### Identification among crystals of three elements of a crystal with a given elastic constant C12

The aim is to identify, among 9 crystals of three elements, one whose elastic constant C12 equals 101.77 GPa within 6.00 GPa. Each candidate is calculated separately in UPET using PET-OMat-S.

The mean nearest-neighbour distance of each candidate is known from earlier calculations and is listed below.

| candidate | mean nearest-neighbour distance (Å) |
|---|---|
| Mo3SiC4 (P-43m) | 1.9475 |
| Ni6SiGe2 (P-6) | 2.3619 |
| TaRu2W (Heusler) | 2.7244 |
| InFe6Si (R-3m) | 2.3898 |
| HgSbS2 (R-3m) | 2.8347 |
| MgCo6Si6 (P6/mmm) | 2.3595 |
| Al4GaP5 (R3m) | 2.3838 |
| CoCu5Sn6 (P-3m1) | 2.6161 |
| Ge2TeSe (R-3m) | 2.8902 |

In earlier results for crystals of three elements, those with a larger mean nearest-neighbour distance have, for the most part, a lower elastic constant C12. The selection of candidates takes this into account.

Calculated first, InFe6Si gives an elastic constant C12 of 79.07 GPa. With the value too low, MgCo6Si6 is chosen next for its smaller mean nearest-neighbour distance of 2.3595 Å. The calculation returns 104.72 GPa. The deviation from the target is within the tolerance, which identifies this crystal as the one sought.